Fe3Si (Fm-3m): setting the maximum atomic spin moment through the choice of pressure

The question is at which pressure the maximum atomic spin moment of Fe3Si (Fm-3m) reaches 2.377 μB, within 0.006 μB. I approached it with PBE calculations in VASP. No settings other than 0, 5, 10 and 20 GPa can be used for the runs.

At 0 GPa, the calculation gives 2.509 μB. With the first run at the end of the available range giving a value that is too high, all remaining settings lie on one side of it. Of these, 10 GPa is tried next and gives 2.448 μB.

Linearly, the target would be reached at about 21.6 GPa. The nearest setting available is 20 GPa, and it yields 2.379 μB. The result is within the tolerance, which ends the search after three runs.